One candidate at a time, SevenNet-l3i5 runs in SevenNet look for a crystal among 12 films that contain indium with a surface energy of 0.35 J/m², within 0.04 J/m². Earlier calculations already provide the mean nearest-neighbour distances of the candidates, shown here:

```
candidate           crystal structure    film  mean nearest-neighbour distance (Å)
AlIn2N3(100)                   Cmc2_1  10.2 Å                                 1.98
AlIn2As3(11-20)                  P3m1   6.4 Å                                 2.57
AlGa2In2P5(11-20)                 R3m   6.0 Å                                 2.39
In3As2P(11-20)                   P3m1   6.4 Å                                 2.63
AlGaInAs3(11-20)                 P3m1   4.2 Å                                 2.48
InAs(110)                 zinc blende  10.9 Å                                 2.67
InSb(110)                 zinc blende   9.2 Å                                 2.86
In2SbAs(11-20)                    R3m   6.7 Å                                 2.72
AlInSbP(11-20)                    R3m   6.3 Å                                 2.51
AlGaInN3(100)                    P2_1   4.9 Å                                 1.92
Sc3In2N5(100)                    C2/m   9.2 Å                                 2.16
Al3In2As3P2(11-20)                R3m   8.2 Å                                 2.45
```

The choice is guided by earlier results for films that contain indium: a larger mean nearest-neighbour distance has mostly come with a lower surface energy.

The search starts with InAs(110), which gives 0.43 J/m².

This is too high. The next candidate should have a larger mean nearest-neighbour distance. In2SbAs(11-20), at 2.72 Å, gives 0.34 J/m².

The result for In2SbAs(11-20), 0.34 J/m², lies close enough to 0.35 J/m². This took two runs.